Finding a crystal with a chosen ionisation energy among films that contain aluminium

Among 15 films that contain aluminium, we look for one whose ionisation energy comes to 6.67 eV, allowing 0.09 eV either way. We calculate the ionisation energy with PBE in GPAW, one crystal at a time. The crystal structures used here were relaxed beforehand with a different method, PBEsol. Before we begin, it helps to look at the band gap of each candidate. The values come from earlier calculations and are shown below.

| candidate | crystal structure | film | band gap (eV) |
|---|---|---|---|
| AlIn2Sb2As(11-20) | P3m1 | 4.4 Å | 1.406 |
| Sc2Al4Ga3N9(010) | – | 14 Å, Sc at the surface | 1.420 |
| Al2SbAs(11-20) | P3m1 | 8.4 Å | 1.350 |
| GaAlP2(11-20) | R3m | 3.9 Å | 2.092 |
| AlGaSbAs(11-20) | P3m1 | 6.3 Å | 0.498 |
| Al3GaO6(11-20) | R-3 | 4.8 Å | 2.920 |
| AlGa2As2P(100) | I-4m2 | 5.9 Å | 0.251 |
| AlGaInP3(11-20) | P3m1 | 5.9 Å | 0.587 |
| Al2GaInP4(010) | Cm | 7.9 Å | 1.379 |
| Al2BiAs(11-20) | P3m1 | 6.4 Å | 0.265 |
| Al2PN(11-20) | R3m | 3.4 Å | 2.684 |
| AlIn5As6(010) | Cm | 12.8 Å | 0.843 |
| AlIn4Sb5(100) | Imm2 | 9.1 Å | 0.814 |
| Al2O3(11-20) | R-3c | 4.8 Å | 2.940 |
| Al2GaInS6(010) | Cm | 5.5 Å | 1.842 |

Earlier calculations on films that contain aluminium show a trend that guides our choice: crystals of this kind with a larger band gap mostly have a higher ionisation energy.

The first candidate is AlGaInP3(11-20). Its ionisation energy comes out as 5.39 eV.

Too low, so next comes Al2GaInS6(010) with a larger band gap of 1.842 eV, giving 5.84 eV.

Too low. So the next pick has a larger band gap. Al2PN(11-20), with 2.684 eV, gives 5.89 eV.

Since the value is too low, a crystal with a larger band gap is chosen next. This is Al2O3(11-20), with 2.940 eV, and it gives 6.70 eV.

This matches the target of 6.67 eV, so this crystal is the one we were looking for. The search took four runs.